Choosing the biaxial strain in the (0001) plane at which ZnCdO2 (P3m1) attains a required strain normal to the plane

This section looks for the biaxial strain in the (0001) plane at which the strain normal to the plane of ZnCdO2 (P3m1) comes to 0.6 % (to within 0.2 %). The calculations use PBEsol in VASP. Calculations can be run only at the following settings: -1.5, -0.75, +0.75 and +1.5 %.

We begin at +0.75 %, which gives -0.8 %. So far the result is too low. Given that a crystal that is stretched in a plane usually gets thinner across it, the setting on the side indicated is -0.75 %, and it yields 0.7 %. The value lies inside the tolerance, so the search finishes with two runs.